At which share of Si replaced by Ti does the lattice parameter c of SiO2 (P3_121) reach 6.2730 Å, within 0.0400 Å? Calculations with PBEsol in Quantum ESPRESSO answer this. Values are available at 0, 33.3, 66.7 and 100 %. Other settings have no entries.

The first run, at 0 %, gives 5.4402 Å. The first result, from an end setting, was too low. Settings on one side are all that is left. We try 66.7 % next. The result is 6.0405 Å. The last two runs give a linear estimate of about 93 %. The next run is at 100 %, the nearest available setting. It gives 6.2687 Å. This meets the target of 6.2730 Å. The setting is 100 %, with 6.2687 Å. The search took three runs.